This page records a search among 9 films with (001) faces for an electron affinity of 4.563 eV (tolerance 0.100 eV). Calculations were done one by one with PBE in GPAW.

I collected the band gap of the candidates from earlier calculations in this table:

| candidate | crystal structure | film | band gap (eV) |
|---|---|---|---|
| Si(001) | Ia-3 | 6.7 Å, H-capped | 0.7 |
| NaVO3(001) | C2/c | 11.2 Å | 2.9 |
| SrO(001) | rock salt | 7.8 Å | 2.3 |
| SnF2(001) | P4_12_12 | 8.5 Å | 3.9 |
| Sc2AlN3(001) | – | 14 Å, Al at the surface | 0.2 |
| Al4SiO8(001) | C2/m | 14.8 Å | 2.6 |
| GeSnO4(001) | I4_1/a | 5.5 Å | 1.3 |
| Bi2Se3(001) | Pnma | 11.4 Å | 1.3 |
| ZnO(001) | rock salt | 8.7 Å | 0.7 |

I chose the next candidate using a trend from earlier results for films with (001) faces: where the band gap is larger, the electron affinity is mostly smaller.

For SrO(001), the first one I calculated, the electron affinity is 1.261 eV. That is too low, so next is a crystal with a smaller band gap: Sc2AlN3(001), with 0.2 eV. It gives 5.077 eV. To bring the value down I chose ZnO(001), with a larger band gap (0.7 eV). It gives 4.510 eV. That is close enough to 4.563 eV, so the search ends with this crystal.